# Solving for biaxial strain in the (100) plane: the volume per atom of CdGeAs2 (Aem2)

At which biaxial strain in the (100) plane does the volume per atom of CdGeAs2 (Aem2) reach 25.59 Å³, within 0.05 Å³? PET-MAD-S 1.6 calculations in UPET answer this. Only -0.8, 0, +0.8 and +1.6 % are available as settings for the runs.

We start at 0 % and obtain 25.44 Å³.

We know that stretching a crystal usually gives it more volume. With the current value too low, this points to +0.8 %, which yields 25.70 Å³. No available setting meets the tolerance. The neighbours 0 % and +0.8 % bracket the target 25.59 Å³, and +0.8 % comes closest with 25.70 Å³. Linear interpolation between them puts the target at about +0.46 %.